Finding the biaxial strain in the (001) plane that gives AlAgTe2 (I-42d) the wanted volume per atom

I need the biaxial strain in the (001) plane at which AlAgTe2 (I-42d) has a volume per atom of 31.19 Å³, with a tolerance of 0.03 Å³. To find it I ran rev-vdW-DF2 calculations in CP2K at several settings. For this check, calculations are possible at -0.8, 0, +0.8 and +1.6 % only, and I cannot add intermediate settings.

At 0 % the result is 31.28 Å³.

The value so far is too high. Since stretching a crystal usually gives it more volume, I moved to -0.8 %, which gave 31.12 Å³.

Conclusion: no available setting gives 31.19 Å³ within tolerance. The results for -0.8 % and 0 %, which sit next to each other, fall on either side of it. -0.8 % comes closest with 31.12 Å³. Interpolating linearly between the two, I expect the target at about -0.45 %.